At which biaxial strain in the (001) plane does the in-plane stress of AlGa3P4 (P-43m) come to -4.3 GPa, within 0.4 GPa? The following runs with PBE+D3(BJ) in GPAW 26.7.0 settle this. Only the settings -3, -1.5, +1.5 and +3 % can be used for runs.

The search begins with a run at -1.5 %, which gives -2.1 GPa. The current value is too high. Since more stretching needs more tensile stress, the next setting has to lie on the side that corrects this, which is -3 %. It gives -4.4 GPa. This meets the target within the tolerance, and the search is complete after two runs.